This section determines the biaxial strain in the (0001) plane at which Re (hcp) attains a volume per atom of 15.2 Å³, with a tolerance of 0.1 Å³. All runs use PET-MAD-S 1.6 in UPET. Runs are possible at -2.4, -1.2, 0, +1.2 and +2.4 % and at no other setting.

Starting at 0 %, we obtain 14.7 Å³. The current value is too low. Since stretching a crystal usually gives it more volume, the setting should move accordingly. The next run uses +2.4 %. Its value is 15.2 Å³. This meets the target of 15.2 Å³ within the tolerance. The search stops after two runs.